### Screening of crystals that contain copper for a given elastic constant C11

This report covers a search among 12 crystals that contain copper for an elastic constant C11 of 239.3 GPa within 7.0 GPa. Each candidate is calculated separately with MACE-MPA-0 in MACE 0.3.16. For each candidate, the volume per atom from earlier calculations is as follows.

```
candidate	volume per atom (Å³)
CoCu (I4_1/amd)	11.460
InCuO2 (R-3m)	14.403
CuAg7 (Fm-3m)	17.381
Ca2CuBiO4 (P4/mmm)	14.715
LaCu3S3 (R-3)	19.107
Cu3AgPt (R3m)	14.114
FeNi4CuS8 (F-43m)	15.170
Ca3Cu3SbAsP (P-6)	19.940
FeCo3Cu3Mo (P-4m2)	11.878
Cu2GeO4 (I-42m)	12.513
CuPtMo6 (Pm-3)	15.446
Al7Co4Cu3 (P3m1)	13.013
```

Among crystals that contain copper, a larger volume per atom has mostly gone with a lower elastic constant C11 in earlier results, and the search uses this to choose the next candidate. Run 1: CuAg7, 105.8 GPa. The result is too low. Cu3AgPt, with a smaller volume per atom (14.114 Å³), follows and gives 236.6 GPa. This is the crystal that was looked for, and the search ends.